### Finding a crystal with a chosen formation energy among crystals that contain iodine

This part records a search among 12 crystals that contain iodine for a formation energy of -1.0861 eV/atom, within 0.0400 eV/atom. Each candidate was calculated on its own with PBE in VASP 6.6.1.

Here are the candidates with their volume per atom, as found in earlier calculations:

\begin{tabular}{lrr}
\hline
candidate & structure & volume per atom (Å³) \\
\hline
Cs2Sn2I3Br3 & Pmmm & 45.8 \\
Cs2AgAuI3Cl3 & Amm2 & 39.1 \\
Al4Se2SI & Cm & 31.3 \\
NaCu2AuHg2I8 & F222 & 38.8 \\
Cu2IBr & Pmc2\_1 & 25.8 \\
In4AgAu3I4N4 & C2 & 25.2 \\
PdPtAsI & P3m1 & 21.6 \\
Ag6IClO2 & P4/mmm & 19.3 \\
K2SnI3Br3 & Fmm2 & 40.7 \\
Li2ScInI6 & Fm-3m & 46.4 \\
Pd16SbPI2 & I-4 & 17.2 \\
Cs2SnPbI6 & P4/mmm & 51.4 \\
\hline
\end{tabular}

Among crystals that contain iodine, the earlier calculations mostly pair a larger volume per atom with a lower formation energy. I applied this rule only to crystals that contain iodine when choosing the next candidate.

The search began with Cs2AgAuI3Cl3, which gave a formation energy of -0.9780 eV/atom. Too high. I picked Cs2Sn2I3Br3 next, with a larger volume per atom of 45.8 Å³, and obtained -1.1782 eV/atom. A straight line through the last two results puts the target at a volume per atom of about 42.7 Å³. Of the candidates left, K2SnI3Br3 comes nearest with 40.7 Å³, and it gave -1.1024 eV/atom. Since this result is within the tolerance, I stopped here. This is the crystal the search was for.